Question: at what biaxial strain in the (11-20) plane does the density of In2O3 (P3_121) reach 7.569 g/cm³, within 0.008 g/cm³? I answered this with r2SCAN calculations in VASP 6.6.1. The setting can only take the values -1, -0.5, 0, +0.5 and +1 %.

I began at 0 % and got 7.508 g/cm³.
The value so far is too low. Since stretching a crystal usually lowers its density, the next setting to try is -0.5 %, which gives 7.549 g/cm³.
Not far enough yet, so further along at -1 %. Result: 7.590 g/cm³.
Between -1 % and -0.5 % there is no other available setting, and the target, 7.569 g/cm³, lies between their results without either one being within the tolerance. -0.5 % comes closest with 7.549 g/cm³. Interpolating linearly gives roughly -0.74 % for the target.

Below is the complete record of runs, in chronological order.

| strain (%) | density (g/cm³) |
|---|---|
| 0 | 7.508 |
| -0.5 | 7.549 |
| -1 | 7.590 |